The goal is a crystal with an effective hole mass of 3.36 mₑ, within 0.10 mₑ. The candidates are 11 crystals of space group C2. We compute them one after another with PBE in CP2K 2026.2.

Known values of the minimum direct gap, from earlier calculations, are listed for each candidate in the table.

| candidate | minimum direct gap (eV) |
|---|---|
| Ge3Sn3N8 | 0.50 |
| Si11Sn | 0.70 |
| AuAsP2O7 | 2.32 |
| SnC3O8 | 2.42 |
| ScGaSi2O7 | 3.94 |
| Zr3Hf3Ti2O16 | 3.45 |
| SiGe2SnO8 | 2.73 |
| Zn2Sn2AsP3 | 0.40 |
| Si5Ge6Sn | 0.60 |
| LuScTa2O8 | 3.91 |
| Lu2TaNbO8 | 3.74 |

The choice of candidates follows a trend in earlier results for crystals of space group C2. There, a larger minimum direct gap mostly comes with a larger effective hole mass. SnC3O8 is calculated first. The result is 3.09 mₑ. Since the value is below the target, we try SiGe2SnO8, with a larger minimum direct gap of 2.73 eV. This gives 3.23 mₑ. The value lies below the target, so we move to a larger minimum direct gap. Zr3Hf3Ti2O16 has 3.45 eV and gives 3.36 mₑ. With this result inside the tolerance, the search identifies this crystal and stops.